Using PBE in the unnamed code, we calculate the minimum direct gap of 12 crystals that contain aluminium one by one until one reaches 2.71 eV within 0.10 eV. The volume per atom of each candidate is known from earlier calculations:

| candidate | structure | volume per atom (Å³) |
|---|---|---|
| Li2ScAlO4 | P-3m1 | 11.4 |
| AlGaAg2Te4 | I-4 | 31.5 |
| Al2GaAsP2 | Imm2 | 21.7 |
| Al3SbAs2 | I-4m2 | 25.6 |
| AlGaAg2Se4 | I-4 | 25.5 |
| Al2AsP | Cm | 22.1 |
| GaAlN2 | Cm | 11.2 |
| Al2Ga3P5 | R3m | 20.9 |
| Sc2AlN3 | R3 | 12.6 |
| AlCuSiSe4 | I-4 | 23.3 |
| MgAlInO4 | R3m | 11.5 |
| Al2O3 | R-3c | 8.8 |

Earlier results show that for crystals that contain aluminium the volume per atom and the minimum direct gap mostly move in opposite directions: a larger volume per atom, a smaller minimum direct gap. The choice follows this rule.

We start with AlGaAg2Te4. Its minimum direct gap comes out as 0.57 eV.

This is too low, so next is a crystal with a smaller volume per atom: Al2Ga3P5, with 20.9 Å³. It gives 1.73 eV.

Linear estimate from the last two results: volume per atom about 11.9 Å³. Nearest remaining: MgAlInO4, with 11.5 Å³, giving 2.69 eV.

This crystal is therefore the one looked for. Search complete after three runs.